We determine the strain along [010] under uniaxial stress at which the volume per atom of Ti2CN (Pmm2) reaches 10.36 Å³ within 0.01 Å³, using r2SCAN calculations in VASP 6.6.1. Calculations are available only at the following settings: -0.8, 0, +0.8 and +1.6 %.

The first run, at 0 %, gives 10.26 Å³. It is known that stretching a crystal usually gives it more volume. As the value so far is too low, the search moves to +1.6 %, which gives 10.36 Å³. With this result inside the tolerance, the search concludes after two runs.